## Crystals of space group P-4m2 screened for a wanted bulk modulus

The aim was to find, among 13 crystals of space group P-4m2, a crystal with a bulk modulus of 19 GPa within 3 GPa. Calculations used SevenNet-l3i5 in SevenNet 0.13.0, one candidate after another.

We list below the mean nearest-neighbour distance of each candidate. The values come from earlier calculations.

```json
[
  {"candidate": "In2AsP", "mean nearest-neighbour distance (Å)": 2.62},
  {"candidate": "Ga4BiSb3", "mean nearest-neighbour distance (Å)": 2.70},
  {"candidate": "Rb3K3Au2O2", "mean nearest-neighbour distance (Å)": 2.94},
  {"candidate": "SiSn3", "mean nearest-neighbour distance (Å)": 2.69},
  {"candidate": "Li3Mg2In2Ni", "mean nearest-neighbour distance (Å)": 2.78},
  {"candidate": "Gd2O3", "mean nearest-neighbour distance (Å)": 2.32},
  {"candidate": "MnFe3CoNi3", "mean nearest-neighbour distance (Å)": 2.46},
  {"candidate": "SiGeSn2", "mean nearest-neighbour distance (Å)": 2.62},
  {"candidate": "In2SbP", "mean nearest-neighbour distance (Å)": 2.69},
  {"candidate": "CdCuO2", "mean nearest-neighbour distance (Å)": 2.05},
  {"candidate": "AlTlSb2", "mean nearest-neighbour distance (Å)": 2.77},
  {"candidate": "TiAlSb2", "mean nearest-neighbour distance (Å)": 2.71},
  {"candidate": "AlBP2", "mean nearest-neighbour distance (Å)": 2.05}
]
```

Earlier results for crystals of space group P-4m2 show that those with a larger mean nearest-neighbour distance mostly have a lower bulk modulus. We used this to guide the choice.

We began with SiGeSn2, which gives 55 GPa. The result exceeds the target. Rb3K3Au2O2, with its larger mean nearest-neighbour distance of 2.94 Å, gives 18 GPa. The result is within the tolerance, so the search ends with this crystal after two runs.